Using SevenNet-0 in SevenNet 0.13.0, we searched for the share of N replaced by Si giving a lattice parameter a of 4.828 Å for InN (rock salt), to within 0.020 Å. Only the settings 0, 6.25, 12.5 and 25 % were accessible to the calculations.

A first run at 0 % gave 4.711 Å. With the first run at one end of the range and its value too low, the remaining settings all lay on one side. We ran 12.5 % next and obtained 4.869 Å. The results at 0 % and 12.5 % bracketed the target. A run at 6.25 %, between the two, gave 4.794 Å. No setting met the tolerance. The target of 4.828 Å lay between the results for 6.25 % and 12.5 %, which are neighbouring settings, but neither was close enough. The closest was 6.25 %, at 4.794 Å, and a straight line between the two results reached the target at about 9.1 %.